## Tuning the volume per atom of WSiGe (Cm) by biaxial strain in the (001) plane

This experiment determines, with PBE in GPAW, the biaxial strain in the (001) plane at which WSiGe (Cm) has a volume per atom within 0.030 Å³ of 14.332 Å³. The available settings are limited to -1, 0, +1 and +2 %, and each run uses one of these.

The first run is made at 0 % and gives 14.565 Å³. At this stage the result is too high, and stretching a crystal usually gives it more volume. Setting -1 % is therefore run next. It gives 14.336 Å³. With 14.336 Å³, the run at -1 % satisfies the target, so the search stops here after two runs.